At which biaxial strain in the (100) plane does the density of GaInSe2 (I4/mcm) reach 5.654 g/cm³, give or take 0.010 g/cm³? Calculations with r2SCAN in VASP can answer that. Results can be obtained for -4.5, -3, -1.5 and 0 % and nothing in between.

At 0 %, the first calculation comes out at 5.452 g/cm³.

Physics gives a clear hint here, since stretching a crystal usually lowers its density. As the value so far is too low, the next step is −3 %, which yields 5.650 g/cm³.

This is close enough to the target of 5.654 g/cm³, and the search stops.